## Searching among crystals of space group Amm2 that contain silicon for a crystal with a chosen net spin moment per atom

Target for this search: a net spin moment per atom of 0.51 μB, within 0.06 μB, among 13 crystals of space group Amm2 that contain silicon. Candidates are calculated in turn with PBE in VASP.

Listed here is volume per atom for the candidates, as found in earlier calculations.

| candidate | volume per atom (Å³) |
|---|---|
| MnRe11Si4 | 14.1 |
| V5Fe5Si6 | 12.0 |
| Lu2Fe8Si | 14.3 |
| Nb3Mn2CoSi3 | 13.9 |
| Zr3Mn2Si3 | 17.5 |
| Sc3HfV6Si6 | 15.2 |
| Mn5Si2Ge | 12.8 |
| La3MnNi2Si7 | 18.0 |
| MnFe4Si3 | 11.5 |
| Sc3Mn2OsSi3 | 15.8 |
| Zr2VPd3Si3 | 15.8 |
| Ca5Co17Si2Ge6 | 15.1 |
| ScCrSi | 16.3 |

For crystals of space group Amm2 that contain silicon, earlier results indicate that net spin moment per atom mostly falls where volume per atom is larger. The search uses this to pick candidates.

The search begins with Zr3Mn2Si3, which gives 0.35 μB. The value lies below the target. A candidate with a smaller volume per atom is needed. ScCrSi, at 16.3 Å³, gives 0.00 μB. That is further from the target than before, so the volume per atom of ScCrSi did not predict it well. The search continues. Since the result is too low, Lu2Fe8Si is chosen next for its smaller volume per atom of 14.3 Å³, and it gives 1.38 μB. Too high. Next is Sc3Mn2OsSi3, whose volume per atom of 15.8 Å³ is larger, with a result of 0.50 μB. Here the result is within the tolerance around the target 0.51 μB, so this is the crystal sought.